## Which biaxial strain in the (0001) plane brings GaSe (P6_3mc) to the wanted density

At which biaxial strain in the (0001) plane does GaSe (P6_3mc) reach a density of 4.920 g/cm³, within 0.010 g/cm³? I worked this out with PBE+D3(BJ) calculations in GPAW 26.7.0. Only 0, +1.5, +3 and +4.5 % are available as settings for these runs.

First I tried 0 % and got 5.019 g/cm³. With the current value too high, and given that stretching a crystal usually lowers its density, the sensible next step was +3 %. It produced 4.821 g/cm³. From a linear estimate through the last two runs, the target should be at about +1.5 %. At +1.5 %, the nearest available setting, the result was 4.917 g/cm³. Since that falls inside the tolerance, no further runs were needed. In total it took three runs.